# Target mean nearest-neighbour distance for GeBi2Te4 (single layer): search over biaxial strain in its plane

The biaxial strain in its plane is sought at which GeBi2Te4 (single layer) has a mean nearest-neighbour distance of 3.0206 Å, to within 0.0030 Å. The mean nearest-neighbour distance is calculated with PET-OMAD-S using UPET. Calculations are available only at the following settings: 0, +1.5, +3 and +6 %.

At +1.5 %, the first run yields 3.0096 Å.

It is known that stretching a crystal usually moves its atoms apart. As the value was too low, the search moved to +6 %, and the result was 3.0480 Å.

From a straight line through the two latest runs, the target lies at about +2.8 %. The nearest setting available is +3 %. It gives 3.0214 Å.

The deviation from the target is within the tolerance. The search therefore ends.